The task is to find, among 10 films with (0001) faces that contain phosphorus, one whose ionisation energy is 4.974 eV within 0.100 eV. Candidates are calculated one by one with PBE, using VASP. The table that follows lists the mean nearest-neighbour distance of each candidate, taken from earlier calculations.

\begin{tabular}{lrrr}
\hline
candidate & crystal structure & film & mean nearest-neighbour distance (Å) \\
\hline
GaP(0001) & R-3m & 6.4 Å & 2.2774 \\
Na3P(0001) & P6\_3/mmc & 8.8 Å & 2.9075 \\
K3P(0001) & P6\_3/mmc & 15.2 Å & 3.3502 \\
SrCd2P2(0001) & P-3m1 & 7.3 Å & 2.7105 \\
B6P(0001) & R-3m & 7.9 Å & 1.7305 \\
SrMgCdP2(0001) & – & 15 Å, Mg at the surface & 2.7258 \\
Ge15P2N18(0001) & – & 8 Å, P at the surface & 1.8396 \\
SrCdPbP2(0001) & – & 15 Å, Pb at the surface & 2.8409 \\
SrZnCdP2(0001) & – & 15 Å, Zn at the surface & 2.7114 \\
Li2AgP(0001) & P6\_3/mmc & 3.8 Å & 2.4872 \\
\hline
\end{tabular}

Earlier results for films with (0001) faces that contain phosphorus show that those with a larger mean nearest-neighbour distance mostly have a lower ionisation energy. This trend guides the choice of candidates.

Calculated first, K3P(0001) has an ionisation energy of 2.104 eV.

This is too low, so a crystal with a smaller mean nearest-neighbour distance comes next: GaP(0001), with 2.2774 Å. It gives 4.876 eV.

Here the target of 4.974 eV is met, and the crystal in question has been found after two runs.